The question here is at which pressure the band gap of HfPbSO2 (P4/mmm) reaches 1.48 eV, to within 0.01 eV. We answer it with PBE calculations in Quantum ESPRESSO. Only a fixed set of settings is available for the runs, namely 0, 3, 6 and 12 GPa.

Our first calculation is at 6 GPa. The result is 1.43 eV. The value is too low so far. Since one result says nothing about the direction, we try a second setting, 3 GPa, and obtain 1.46 eV. From a linear estimate based on the last two runs, about 1.0 GPa should reach the target. The closest setting available is 0 GPa, giving 1.48 eV. That is what we were looking for. The run at 0 GPa gives 1.48 eV, and the search is finished after three runs.